The lattice thermal conductivity at 300 K of 8 crystals with the zinc-blende structure is calculated one by one with PBEsol (unnamed code) until one reaches 72 W/(m K) within 4 W/(m K). Candidates with their Debye temperature, as calculated before:

| candidate | elastic Debye temperature (K) |
|---|---|
| GaP | 433.9 |
| CdS | 219.6 |
| InP | 293.9 |
| AlAs | 381.3 |
| InSb | 195.3 |
| SiC | 1145.6 |
| CdTe | 160.7 |
| GaAs | 333.3 |

The choice of candidates relies on earlier results for crystals with the zinc-blende structure, in which a higher Debye temperature has mostly come with a higher lattice thermal conductivity at 300 K.

Start with GaP: 103 W/(m K).

Above target. The next candidate, GaAs, has a lower Debye temperature of 333.3 K and returns 38 W/(m K).

A line through the last two points gives Debye temperature near 385.9 K. AlAs, at 381.3 K, is nearest. Result 73 W/(m K).

That meets the target of 72 W/(m K), so this crystal is the one looked for. Stopped after three runs.